A target substitution energy among indium-doped crystals that contain germanium

Goal: among 10 indium-doped crystals that contain germanium, find one whose substitution energy is 1.00 eV within 0.08 eV. Method: PBEsol calculations in the unnamed plane-wave code, one candidate after another.

Each candidate's distance to the site's neighbours is known from earlier calculations. The values are:

| candidate | crystal structure | defect | mean distance to neighbours (Å) |
|---|---|---|---|
| SiGe | zinc blende | In-doped, cell of 54 atoms | 2.5458 |
| GeSn3O8 | C2/m | In-doped, cell of 48 atoms | 2.1298 |
| ZnGeO3 | Pnma | In-doped, cell of 40 atoms | 2.1111 |
| K2GeSnSb2 | P3m1 | In-doped, cell of 48 atoms | 2.8966 |
| Si3Ge4 | Imm2 | In-doped, cell of 28 atoms | 2.5844 |
| SiGe6C | P3m1 | In-doped, cell of 32 atoms | 2.5286 |
| SiGeSn2 | P3m1 | In-doped, cell of 32 atoms | 2.5974 |
| Sc4Ge3 | I-43d | In-doped, cell of 28 atoms | 2.9334 |
| SiGe4Sn5 | R3m | In-doped, cell of 30 atoms | 2.7481 |
| CaNiGe | P4/nmm | In-doped, cell of 24 atoms | 2.6146 |

Among indium-doped crystals that contain germanium, a larger distance to the site's neighbours mostly goes with a lower substitution energy, as earlier results show. We use this to choose among the candidates. The first candidate is In-doped ZnGeO3. Its substitution energy comes out as 2.51 eV. The value exceeds the target, so a crystal with a larger distance to the site's neighbours comes next. For In-doped CaNiGe, with 2.6146 Å, the result is 0.83 eV. Linear estimate from the last two results: distance to the site's neighbours about 2.5637 Å. The nearest remaining candidate, In-doped SiGe at 2.5458 Å, gives 0.99 eV. The result lies within the tolerance around the target, which makes this crystal the answer to the search.